## Strain along [100] under uniaxial stress and the band gap of GaInSeS (Pm)

The aim is to find the strain along [100] under uniaxial stress at which the band gap of GaInSeS (Pm) reaches 0.70 eV, within 0.01 eV. This is determined by calculations with PBE+D3(BJ) in VASP 6.6.1. The setting can take only the values -0.75, 0, +0.75 and +1.5 %, and no others are available for calculation.

A first calculation at +1.5 % gives a value of 0.60 eV.

The value from the first run was too low, and that run already used an extreme setting. So the search can only go one way. 0 % comes next and gives 0.70 eV.

This satisfies the tolerance. In total the search comprised two runs.